# Tuning the volume per atom of RhRu3 (P-6m2) through the biaxial strain in the (0001) plane

To find the biaxial strain in the (0001) plane at which RhRu3 (P-6m2) attains a volume per atom of 13.606 Å³, within 0.020 Å³, we performed a series of PBE calculations with VASP 6.6.1. Since runs are possible only at -1.5, -1, -0.5 and 0 %, the answer is restricted to these values.

The first calculation, at 0 %, gives 13.836 Å³. It is known that stretching a crystal usually gives it more volume. As the current result was too high, this pointed to -1 % as the next setting, and the run there gave 13.645 Å³. Because the value moved towards the target but fell short, we went on to -1.5 %, where the calculation yields 13.549 Å³. The search ended without a suitable setting. The results for the neighbouring settings -1.5 % and -1 % bracket the target of 13.606 Å³, but neither lies within the tolerance. The closer of the two is -1 %, at 13.645 Å³, and linear interpolation between them places the target at about -1.20 %.

The table below lists all of the runs described above in the order in which they were performed.

<table>
<tr><th>strain (%)</th><th>volume per atom (Å³)</th></tr>
<tr><td>0</td><td>13.836</td></tr>
<tr><td>-1</td><td>13.645</td></tr>
<tr><td>-1.5</td><td>13.549</td></tr>
</table>